Target: a strain normal to the plane of 1.5 % ± 0.1 % for VInSe4 (Pmn2_1), by adjusting the biaxial strain in the (001) plane. Calculations: PBE+D3(BJ), GPAW. Runs are only possible at the settings -1.6, -0.8, +0.8 and +1.6 %.

The search begins at +0.8 %, with a result of -0.8 %. The current result is too low, and a crystal that is stretched in a plane usually gets thinner across it. The search therefore moves to -1.6 % and obtains 1.5 %. That is close enough to the target of 1.5 %, and no further runs are needed.